Finding the right lattice parameter a among crystals of the Cu3Au type

Task: among 14 crystals of the Cu3Au type, find one with a lattice parameter a of 4.95 Å to within 0.04 Å. Candidates are calculated one after another with SevenNet-0 in SevenNet 0.13.0. The mean atomic mass of each candidate is already known:

```
candidate,mean atomic mass (u)
MgSn3,95
MgAu3,154
GaPt3,164
LuPd3,124
Fe3Sn,72
InCd3,113
CrRh3,90
Zn3W,95
Fe3Pt,91
CaPb3,165
InAg3,110
Ni3Pt,93
LaPd3,115
NiAg3,96
```

Earlier work on crystals of the Cu3Au type suggests a rule of thumb: where the mean atomic mass is higher, the lattice parameter a is mostly larger too. We follow it here. Run 1 is Fe3Pt, and the lattice parameter a comes out as 3.74 Å. Too low, so we chose GaPt3, with a higher mean atomic mass of 164 u. It gives 3.95 Å. That falls short. Trying a higher mean atomic mass with CaPb3 (165 u) gives 4.95 Å. This one fits 4.95 Å within the tolerance, so the search ends here after three runs.